At which pressure does the longitudinal speed of sound of KTaO3 (cubic perovskite) reach 7.11 km/s, within 0.02 km/s? Calculations with PET-OMAD-S in UPET answer this. Runs are possible only at 0, 2, 4 and 6 GPa.

A first calculation at 6 GPa yields 7.32 km/s. The first run used a setting at one end of the range. Its value was too high. Only settings on one side remain. The next run uses 2 GPa. It gives 7.17 km/s. The linear estimate from the last two runs is about 0.4 GPa. The next run uses the nearest available setting, 0 GPa, and gives 7.08 km/s. No setting meets the target. The target 7.11 km/s falls between the results for 0 GPa and 2 GPa, which are neighbours. Both miss the tolerance. The nearer one is 0 GPa, at 7.08 km/s. Linear interpolation gives about 0.7 GPa.